The question is which of 10 crystals with the rock-salt structure has a maximum zone-centre phonon frequency without LO shift of 192.66 cm⁻¹, within 10.00 cm⁻¹. I answer it by calculating the candidates one after another with r2SCAN+SOC in the unnamed plane-wave code.

Before choosing, I collected the mean nearest-neighbour distance of each candidate from earlier calculations, as shown in the following table.

```json
[
  {"candidate": "ScSb", "mean nearest-neighbour distance (Å)": 2.941},
  {"candidate": "TiN", "mean nearest-neighbour distance (Å)": 2.116},
  {"candidate": "ScP", "mean nearest-neighbour distance (Å)": 2.659},
  {"candidate": "ScTe", "mean nearest-neighbour distance (Å)": 2.943},
  {"candidate": "ScN", "mean nearest-neighbour distance (Å)": 2.249},
  {"candidate": "HfN", "mean nearest-neighbour distance (Å)": 2.262},
  {"candidate": "ScBi", "mean nearest-neighbour distance (Å)": 3.000},
  {"candidate": "ScSe", "mean nearest-neighbour distance (Å)": 2.731},
  {"candidate": "ZrN", "mean nearest-neighbour distance (Å)": 2.293},
  {"candidate": "ScS", "mean nearest-neighbour distance (Å)": 2.605}
]
```

Earlier results for crystals with the rock-salt structure indicate that the maximum zone-centre phonon frequency without LO shift tends to be lower when the mean nearest-neighbour distance is larger, so I chose candidates with this in mind.

The first candidate is ScSe, with a maximum zone-centre phonon frequency without LO shift of 237.58 cm⁻¹.

Above target, so the next candidate is ScSb, with a larger mean nearest-neighbour distance of 2.941 Å. It gives 209.23 cm⁻¹.

The value is above the target. I therefore chose ScBi, with its larger mean nearest-neighbour distance of 3.000 Å, and got 187.56 cm⁻¹.

I therefore ended the search here, since this is the crystal I set out to find.